The aim here is to find the share of Se replaced by Te that gives Bi2SeO2 (I4/mmm) a distance to the site's neighbours of 3.5705 Å, within 0.0010 Å. All runs use HSE06, in the unnamed plane-wave code. The calculations cover only the settings 0, 7.69, 12.5 and 20 %.

Starting at 0 %, the value is 3.5375 Å. The opening run used the extreme setting at one end. Its result was too low. So the search moves inward to 7.69 %. This gives 3.5700 Å. This lies close enough to the target of 3.5705 Å. The search stops after two runs.